For HfTi2NbN4 (Pmm2), which pressure brings the mean nearest-neighbour distance to 2.1434 Å, give or take 0.0008 Å? We find out by running MACE-MPA-0 in MACE. Keep in mind that the runs are limited to 0, 1.5, 3, 4.5 and 6 GPa.

Starting at 0 GPa, we obtain 2.1478 Å.

We are too high at the moment. Recall that pressure usually brings the atoms closer together. Following that, we try 1.5 GPa next, which gives 2.1439 Å. That meets the target, so we stop after two runs.